## Finding a wanted work function among films that contain titanium

We search 14 films that contain titanium for one with a work function of 3.61 eV, within 0.06 eV. Each candidate is calculated in turn with r2SCAN in VASP. Earlier calculations give the mean nearest-neighbour distance for every candidate, as listed here.

```
candidate         crystal structure    film  mean nearest-neighbour distance (Å)
HfTiSiGe(010)                P2_1/m   3.7 Å                               2.5804
Ti2VN3(001)                  I4/mmm  18.8 Å                               2.0455
Ti4CN3(11-20)                  R-3m   6.0 Å                               2.0066
TiCu(001)                    P4/nmm   5.8 Å                               2.5667
TiAl2(001)                 I4_1/amd  18.1 Å                               2.7244
HfTiN2(010)                    Pmmn   4.4 Å                               2.1279
TiCoSi4(010)                   Amm2   6.9 Å                               2.3426
Ti2CuRu(110)                 P4/mmm   8.6 Å                               2.5698
TiMoN(110)                   I4_1md   5.9 Å                               1.9760
ZrTiN2(010)                    C2/m   4.7 Å                               2.0925
Ti2Cu(001)                   I4/mmm  15.9 Å                               2.6765
TiSi(100)                      Pnma   9.7 Å                               2.4515
Zr2Ti2C3N(11-20)               R-3m   4.7 Å                               2.1516
Ti2Mo2CN(010)                  Imm2   8.4 Å                               2.0347
```

In earlier results for films that contain titanium, a larger mean nearest-neighbour distance usually came with a larger work function. The search makes use of this.

We start with Ti2VN3(001), which gives 3.03 eV. That falls short. A crystal with a larger mean nearest-neighbour distance is next, namely TiCoSi4(010) at 2.3426 Å, giving 4.64 eV. A linear estimate from the last two results places the target near a mean nearest-neighbour distance of 2.1525 Å. The closest remaining candidate is Zr2Ti2C3N(11-20), with 2.1516 Å. It gives 3.57 eV. This is the crystal we were after, which ends the search after three runs.